## Matching a target mean nearest-neighbour distance within crystals of space group Pm that contain tin

Among 15 crystals of space group Pm that contain tin, we searched for one with a mean nearest-neighbour distance of 2.4655 Å, within 0.0300 Å, calculating the mean nearest-neighbour distance with r2SCAN in GPAW 26.7.0 for one candidate at a time. Each candidate is listed below together with its known mean atomic mass.

| candidate | mean atomic mass (u) |
|---|---|
| Si3Ge11Sn2 | 70 |
| Si3Sn3N8 | 39 |
| Si3SnPbC3 | 56 |
| Si3GeSnC3 | 39 |
| K2GeSnBr6 | 75 |
| Si5Sn3 | 62 |
| K2GeSnI6 | 103 |
| Cu2AgSn | 88 |
| Cu3Ag3Sn2 | 94 |
| Ge5Sn3 | 90 |
| Ge11Sn5 | 87 |
| Si3Ge3SnC | 54 |
| ZnSnO2 | 54 |
| Sn6Pb2Te2Se5S | 113 |
| K2GeSnCl6 | 48 |

The selection relied on a trend observed earlier for crystals of space group Pm that contain tin: where the mean atomic mass was higher, the mean nearest-neighbour distance was mostly larger as well.

We began with Si3Sn3N8, which gave 1.8135 Å. As the result was too low, Ge11Sn5 followed, with a higher mean atomic mass of 87 u. It gave 2.5195 Å. Since the value exceeded the target, the next candidate was chosen with a lower mean atomic mass. The calculation for K2GeSnBr6 (75 u) yielded 2.7449 Å. The calculation for K2GeSnBr6 departed from the rule of thumb and moved the result away from the target, showing that more than the mean atomic mass mattered. We continued the search. Since the value exceeded the target, the next candidate was chosen with a lower mean atomic mass. The calculation for Si3SnPbC3 (56 u) yielded 2.0090 Å. A linear estimate based on the last two results gave a mean atomic mass of about 68 u. The candidate Si3Ge11Sn2, with 70 u, was closest and resulted in 2.4543 Å. This crystal was accordingly the one sought, and no further candidates were examined after five runs.